The task is to find which of 13 crystals of the Cu3Au type has a density of 13.2 g/cm³, within 0.5 g/cm³. For this, the density of one candidate after another is calculated with PBEsol+D4, using GPAW. The following table lists the mean atomic mass of each candidate, which is already known.

```json
[
  {"candidate": "Ag3Au", "mean atomic mass (u)": 130},
  {"candidate": "AlCo3", "mean atomic mass (u)": 51},
  {"candidate": "NiPt3", "mean atomic mass (u)": 161},
  {"candidate": "InAg3", "mean atomic mass (u)": 110},
  {"candidate": "Ti3Sn", "mean atomic mass (u)": 66},
  {"candidate": "Ti3Nb", "mean atomic mass (u)": 59},
  {"candidate": "Al3Cu", "mean atomic mass (u)": 36},
  {"candidate": "NbRu3", "mean atomic mass (u)": 99},
  {"candidate": "TiRh3", "mean atomic mass (u)": 89},
  {"candidate": "TiCo3", "mean atomic mass (u)": 56},
  {"candidate": "PtMo3", "mean atomic mass (u)": 121},
  {"candidate": "Cu3Pd", "mean atomic mass (u)": 74},
  {"candidate": "AgPt3", "mean atomic mass (u)": 173}
]
```

From earlier results it is known that, for crystals of the Cu3Au type, the density is mostly higher when the mean atomic mass is higher. This rule, which is limited to crystals of the Cu3Au type, is followed here.

A value of 8.5 g/cm³ is obtained for TiCo3, the first candidate. A higher mean atomic mass should bring the value up, so NbRu3 is chosen, with 99 u. Its result is 11.7 g/cm³. By a linear estimate through the last two points, a mean atomic mass of about 119 u would be needed. Of the candidates not yet calculated, PtMo3 comes nearest, at 121 u, and its result is 13.5 g/cm³. This result lies within the tolerance, and the search among the crystals is stopped here after three runs.